**MoN (WC type): setting the density by share of Mo replaced by Ta**

Target: a density of 14.2 g/cm³ for MoN (WC type), within 0.4 g/cm³. The setting varied is share of Mo replaced by Ta, and each run uses MACE-MPA-0 in MACE 0.3.16. Runs can be performed only at 0, 33.3, 66.7 and 100 %.

At 100 %, the first result is 14.9 g/cm³.
An extreme setting was tried first and gave too high a value. The remaining options all lie on one side, so 33.3 % comes next: 11.2 g/cm³.
The results at 33.3 % and 100 % lie either side of the target, so 66.7 % comes next. It returns 13.0 g/cm³.
No available setting gives 14.2 g/cm³ within the tolerance. The neighbouring settings 66.7 % and 100 % bracket it, and 100 % is the closer, with 14.9 g/cm³. On a straight line between them, the target is reached at about 88 %.